## A search among crystals that contain lithium for a given band gap

We ask which of 11 crystals that contain lithium has a band gap of 9.045 eV, within 0.300 eV, and calculate the band gap one candidate at a time with GLLB-SC in GPAW. The structures come from a prior relaxation with PBEsol. The known mean atomic mass of all candidates appears in the table below.

| candidate | mean atomic mass (u) |
|---|---|
| Sr2Li2TeC (Pmn2_1) | 54.79 |
| Li4SiGeO6 (Cm) | 18.71 |
| Li3P (P6/mmm) | 12.95 |
| LiGeBO4 (I-4) | 22.05 |
| LiGaO2 (Pna2_1) | 27.17 |
| Li2TaNbO6 (C2) | 38.37 |
| Li2O (antifluorite) | 9.96 |
| Li2NbSbO6 (R-3) | 32.45 |
| LiPb2BiO6 (R3) | 72.63 |
| LiSbTe2 (R-3m) | 95.97 |
| KLiI2O8 (R-3m) | 35.65 |

Among crystals that contain lithium, a higher mean atomic mass mostly goes with a smaller band gap, according to earlier results. The search uses this to pick the next candidate.

For LiGeBO4, the first candidate, we obtain a band gap of 7.864 eV. Since the value lies below the target, we choose a lower mean atomic mass and calculate Li2O (9.96 u), which gives 9.184 eV. It is the crystal the search is after, so no further candidate is checked.